Adjusting the density of Sc5GaN6 (P-6m2) by strain along [0001] under uniaxial stress

At which strain along [0001] under uniaxial stress does Sc5GaN6 (P-6m2) attain a density of 4.023 g/cm³, within a tolerance of 0.004 g/cm³? Calculations with r2SCAN in VASP 6.6.1 are used to answer this. Calculations are available only at the following settings: -1.5, 0, +1.5 and +3 %.

At 0 %, the starting point, the calculation returns 3.997 g/cm³. At this stage the result is too low. It is known that stretching a crystal usually lowers its density. The search therefore moves to -1.5 %, where the calculated value is 4.024 g/cm³. This is sufficiently close to 4.023 g/cm³, and the search concludes at this point. From the runs on either side, the setting that gives exactly 4.023 g/cm³ is estimated by interpolation to be about -1.44 %.